Finding a suitable density among crystals of two elements

We have 11 crystals of two elements and want one with a density of 4.13 g/cm³, within 0.30 g/cm³. The density is calculated for one candidate at a time, with PBEsol+D3 using GPAW.

We start from the mean atomic mass, which is known for all candidates. It is listed here:

| candidate | structure | mean atomic mass (u) |
|---|---|---|
| CaCl2 | Pnnm | 37.0 |
| SO3 | R-3c | 20.0 |
| GaS | rock salt | 50.9 |
| Bi2Se3 | R-3m | 131.0 |
| Li3Sb | P6_3/mmc | 35.6 |
| AlP | zinc blende | 29.0 |
| Lu2O3 | P-3m1 | 79.6 |
| GaP | rock salt | 50.3 |
| ZnS | wurtzite | 48.7 |
| AgAu | P4/mmm | 152.4 |
| InSe | C2/m | 96.9 |

Since earlier results for crystals of two elements show that a higher mean atomic mass mostly goes with a higher density, we can use the mean atomic mass to guide the choice.

The first candidate is Lu2O3, with a density of 10.67 g/cm³. This is too high, so a crystal with a lower mean atomic mass comes next: AlP, with 29.0 u. It gives 2.38 g/cm³. A linear estimate from the two most recent results suggests a mean atomic mass of roughly 39.7 u. The closest candidate left is CaCl2, at 37.0 u, which yields 2.34 g/cm³. The result for CaCl2 moved away from the target, against the rule of thumb. So the mean atomic mass is not all that counts. The search continues. As the value falls short of the target, a crystal with a higher mean atomic mass is chosen next. This is GaS, at 50.9 u, and the result is 4.94 g/cm³. A straight line through the last two results puts the target at a mean atomic mass of about 46.6 u. Of the remaining candidates, ZnS comes nearest, with 48.7 u, and gives 4.33 g/cm³. Since the result lies within the tolerance of the target, this is the crystal we were searching for.